For NbN (NiAs type), the question is which share of Nb replaced by Ti yields a density of states near the Fermi level of 0.303 states/eV per atom within 0.008 states/eV per atom. Calculations with PBEsol, carried out in VASP 6.6.1, provide the answer. The crystal structures entering these calculations had been relaxed with PBE in a prior step. Calculations are available only at the following settings: 0, 5.56, 12.5 and 25 %.

A first calculation at 0 % gives a value of 0.215 states/eV per atom.

With the extreme setting already giving too low a value, the search can only proceed in one direction. The next run therefore uses 5.56 %, and the value it gives is 0.247 states/eV per atom.

A linear estimate from the last two results places the target near 15.3 %. We therefore run at 12.5 %, the closest available setting, and obtain 0.281 states/eV per atom.

The direction was correct, though the step was not large enough. At 25 %, further on, the value is 0.321 states/eV per atom.

The settings 12.5 % and 25 % are neighbours in the available range, and the target of 0.303 states/eV per atom lies between their results, yet neither result falls within the tolerance. The closest is 25 %, with 0.321 states/eV per atom. A straight line between the two results would reach the target at about 19.4 %.